**Searching crystals that contain tellurium for a target minimum direct gap**

This entry identifies which of 13 crystals that contain tellurium has a minimum direct gap of 1.5 eV, within 0.1 eV. It calculates the minimum direct gap for one candidate at a time with PBE0 in VASP. The calculations use crystal structures relaxed beforehand with another method, LDA. The following table lists the mean atomic mass of each candidate, which is already known.

| candidate | structure | mean atomic mass (u) |
|---|---|---|
| Na2Cd3Te4 | P-43m | 99 |
| Mg3TeS2 | P3m1 | 44 |
| Na2Zn3Te4 | P-43m | 84 |
| CdTe | zinc blende | 120 |
| HgTe | wurtzite | 164 |
| MgZnTe2 | R3m | 86 |
| BaCuTeF | P4/nmm | 87 |
| Zn3TeS2 | P3m1 | 65 |
| MgTe | zinc blende | 76 |
| ZnTe | zinc blende | 96 |
| Na2Ca3Te4 | P-43m | 75 |
| HgZnTe2 | R3m | 130 |
| Cd3TeS2 | P3m1 | 88 |

For crystals that contain tellurium, earlier results link a higher mean atomic mass to a smaller minimum direct gap in most cases. The choice of the next candidate follows this trend.

Zn3TeS2 comes first and gives 2.1 eV. Since the value lies above the target, the search picks MgZnTe2, whose mean atomic mass of 86 u is higher. It gives 3.0 eV. With MgZnTe2, the result drifts away from the target, so the rule based on the mean atomic mass does not hold here. Since the value lies above the target, the search picks HgZnTe2, whose mean atomic mass of 130 u is higher. It gives 1.5 eV. This matches the target of 1.5 eV, and the search ends after three runs.